**AuPd (R-3m): reaching a set mean nearest-neighbour distance by adjusting biaxial strain in the (0001) plane**

I am looking for the biaxial strain in the (0001) plane at which the mean nearest-neighbour distance of AuPd (R-3m) comes to 2.819 Å (within 0.001 Å), using vdW-DF-cx in SIESTA 5.4.2. I can only run calculations at the following settings: -0.5, 0, +0.5 and +1 %.

My first calculation was at 0 %. The result is 2.822 Å. The value is too high so far. With only one point the direction is unknown, so next I calculated at +0.5 % and got 2.819 Å. This result lies within the tolerance, and I ended the search at this point.